### Picking, from crystals of three elements, a crystal with a chosen effective electron mass

Among 10 crystals of three elements, we search for one with an effective electron mass of 0.56 mₑ within 0.05 mₑ, calculating each candidate separately with LDA in Quantum ESPRESSO. These values were computed on structures relaxed beforehand with PBEsol. For each candidate, the band gap from earlier calculations is listed here.

```
candidate	structure	band gap (eV)
LiAlC	P6_3/mmc	1.93
ScInO3	Cm	2.63
LiAlO2	P4_12_12	4.63
CdSe2O5	C2/c	2.96
Al5SbAs4	R3m	0.54
SrMg2N2	P4mm	1.17
ScAl3O6	R3	5.07
ZnCd3Se4	P-43m	0.44
Si4SnC5	I-4m2	1.11
ScAlO3	R3m	3.99
```

Earlier results for crystals of three elements show that those with a larger band gap mostly have a larger effective electron mass. This guides the choice of the next candidate.

For ZnCd3Se4, the first candidate, the result is 0.04 mₑ. As the value falls short of the target, the next candidate should have a larger band gap. This is LiAlC, at 1.93 eV, which gives 0.32 mₑ. From a linear estimate, the target corresponds to a band gap near 3.21 eV. The closest remaining crystal is CdSe2O5, at 2.96 eV, and its result is 0.80 mₑ. By a straight line through the two latest results, the target lies near a band gap of 2.44 eV. Trying ScInO3 (2.63 eV) gives 0.38 mₑ. In this exercise the search finds no crystal. The results so far, read with the guiding rule, narrow the band gap of the wanted crystal to the range from 2.63 eV to 2.96 eV. No untried candidate has a value in that range. The best result, 0.38 mₑ, belongs to ScInO3.